### Target ionisation energy among films with (100) faces that contain tellurium

Which of 11 films with (100) faces that contain tellurium has an ionisation energy of 5.83 eV, within 0.03 eV? The ionisation energy is calculated with HSE06 in VASP, one candidate at a time. Before these calculations, each structure was relaxed with PBEsol.

For each candidate, the band gap from earlier calculations is as follows.

```
candidate	crystal structure	film	band gap (eV)
TaBiTe4(100)	Pmn2_1	7.7 Å	0.985
In2TeS(100)	Pmn2_1	8.4 Å	1.397
LiSbTe2(100)	P-42_1m	14.6 Å	0.839
Zn3Hg3Te2Se4(100)	–	11 Å, Te at the surface	1.246
MgZnHg3Te5(100)	Imm2	9.1 Å	1.723
Pb3TeSeS(100)	I4mm	4.4 Å	1.931
Ge2Sb2Te5(100)	P-1	10.2 Å	0.440
In2Te5(100)	I4/m	12.0 Å	1.683
BaAl2Te4(100)	I422	4.2 Å	2.917
Zn5TeSeS3(100)	Imm2	7.9 Å	2.508
Y2TeO2(100)	I4/mmm	3.9 Å	2.032
```

Earlier results for films with (100) faces that contain tellurium show that a larger band gap mostly goes with a higher ionisation energy. This guides the choice among the candidates. MgZnHg3Te5(100) comes first and gives 5.55 eV. To bring the value up, Y2TeO2(100) with a larger band gap (2.032 eV) is calculated next: 4.97 eV. With Y2TeO2(100), the result moves away from the target despite its band gap. The search proceeds. To bring the value up, BaAl2Te4(100) with a larger band gap (2.917 eV) is calculated next: 5.81 eV. The value falls inside the tolerance, so the search stops with this crystal.